## BaSrTi2O6 (P4mm): adjusting biaxial strain in the (001) plane to reach a given band gap

At what biaxial strain in the (001) plane does the band gap of BaSrTi2O6 (P4mm) reach 1.79 eV, within 0.01 eV? We answer this with rev-vdW-DF2 calculations in Quantum ESPRESSO 7.5. All structures were relaxed with PBEsol before these calculations. Only -0.8, 0, +0.8 and +1.6 % can be used as settings for the runs.

We started at 0 %, which gives 1.88 eV. The value lies above the target, so a second point at -0.8 % was calculated to fix the direction. It gives 1.90 eV. The result moved away from the target, so the next run is at +0.8 %, in the opposite direction, giving 1.86 eV. Since the last step did not go far enough, we went on to +1.6 %. It gives 1.80 eV. That falls within the tolerance, which ends the search after four runs.

Every run mentioned above appears in the table that follows, listed in order of calculation.

| strain (%) | band gap (eV) |
|---|---|
| 0 | 1.88 |
| -0.8 | 1.90 |
| 0.8 | 1.86 |
| 1.6 | 1.80 |